There are 10 crystals of space group Fm-3m to choose from, and the target is a maximum zone-centre phonon frequency without LO shift of 970 cm⁻¹, within 20 cm⁻¹. Each candidate gets its own PET-OMAD-S calculation in UPET.

Earlier calculations already give the bulk modulus of each candidate, as the table shows.

| candidate | bulk modulus (GPa) |
|---|---|
| Na6CdBr8 | 16.96 |
| K2TaSbO6 | 173.56 |
| Sr6BiAsN2 | 41.75 |
| Cs2NaYF6 | 35.67 |
| AgW2O6 | 235.34 |
| Li3Zn | 25.14 |
| Sr6BiPN2 | 43.47 |
| Sr6BiSbN2 | 51.31 |
| Ba2YBiO6 | 121.76 |
| Ba2ZnTeO6 | 126.26 |

Previous results offer a hint for crystals of space group Fm-3m: where the bulk modulus is higher, the maximum zone-centre phonon frequency without LO shift is mostly higher too.

The search starts with Li3Zn, which gives 369 cm⁻¹. To bring the value up, a crystal with a higher bulk modulus is chosen: AgW2O6, at 235.34 GPa. It gives 964 cm⁻¹. This crystal fits, and the search ends here.